### Exercise: setting the mean nearest-neighbour distance of LaCuSeO (P4/nmm) by changing the biaxial strain in the (001) plane

The goal is to find the biaxial strain in the (001) plane that brings the mean nearest-neighbour distance of LaCuSeO (P4/nmm) to 2.445 Å, with a tolerance of 0.001 Å. Each run is a PET-MAD-S 1.6 calculation in UPET 0.3.1. The settings you can choose from are 0, +1, +2 and +3 %, and nothing in between can be run.

The first run, at +2 %, gives 2.449 Å. The current value is too high. We know that stretching a crystal usually moves its atoms apart. That points to 0 % as the next setting, and it gives 2.440 Å. From a straight line through the last two points, the target should lie near +1.1 %. The closest setting we can use is +1 %, and there the result is 2.445 Å. We are within the tolerance now, so the search stops here after three runs.